At what biaxial strain in the (100) plane does the mean nearest-neighbour distance of Ba2HfTiO6 (P4/mmm) reach 2.149 Å, within 0.003 Å? Calculations with PBEsol in Quantum ESPRESSO answer this. Runs are available only at -4.5, -3, -1.5 and 0 %.

The first run, at 0 %, gives 2.169 Å.
The value so far is too high. It is known that stretching a crystal usually moves its atoms apart. The next setting is therefore -1.5 %. It gives 2.147 Å.
This lies close enough to the target of 2.149 Å. The search stops after two runs.